The aim was to find, among 10 crystals that contain nickel, a crystal with a density of 8.90 g/cm³ within 0.30 g/cm³. Calculations used PBEsol in VASP 6.6.1, one candidate after another.

The known mean atomic mass of every candidate is listed below.

```json
[
  {"candidate": "Ni4Ag2Au3Sn3", "structure": "P-3m1", "mean atomic mass (u)": 116},
  {"candidate": "LaGaInNi", "structure": "Cmmm", "mean atomic mass (u)": 96},
  {"candidate": "Ni2Rh3Ru", "structure": "C2/m", "mean atomic mass (u)": 88},
  {"candidate": "YFeNiSi2", "structure": "I-4m2", "mean atomic mass (u)": 52},
  {"candidate": "MgZnNi2", "structure": "Heusler", "mean atomic mass (u)": 52},
  {"candidate": "MnAl5Co2Ni2", "structure": "P4/mmm", "mean atomic mass (u)": 43},
  {"candidate": "Ni2Ir2SiGe", "structure": "P4mm", "mean atomic mass (u)": 100},
  {"candidate": "Ni4SiGe3", "structure": "Cm", "mean atomic mass (u)": 60},
  {"candidate": "CaCoNiSb2", "structure": "I-4m2", "mean atomic mass (u)": 80},
  {"candidate": "Co2Ni5", "structure": "Immm", "mean atomic mass (u)": 59}
]
```

Among crystals that contain nickel, a higher mean atomic mass mostly goes with a higher density, according to earlier results. This trend guided the search.

1. CaCoNiSb2 was calculated first. It gives 6.78 g/cm³.
2. To raise the result, we chose Ni2Ir2SiGe, whose mean atomic mass is higher (100 u). This gives 13.21 g/cm³.
3. A linear estimate places the target near a mean atomic mass of 87 u. The closest remaining candidate is Ni2Rh3Ru, with 88 u, which gives 11.61 g/cm³.

The search ended without a match. From the results so far and the search rule, the wanted crystal should have a mean atomic mass between 80 u and 88 u. None of the untried candidates lies in this range. The closest result was that of CaCoNiSb2, with 6.78 g/cm³.